Search over strain along [11-20] under uniaxial stress for a chosen volume per atom of Ge3Sn (R3m)

The volume per atom of Ge3Sn (R3m) depends on the strain along [11-20] under uniaxial stress, and r2SCAN runs in VASP are used to find where it reaches 25.693 Å³, within 0.010 Å³. Only the settings -1.5, -1, -0.5 and 0 % are supported for runs.

At −1.5 %, the first run yields 25.618 Å³. The current value is too low. Since stretching a crystal usually gives it more volume, the next run uses −1 %, which gives 25.692 Å³. With this result inside the tolerance, the workflow finishes after two runs.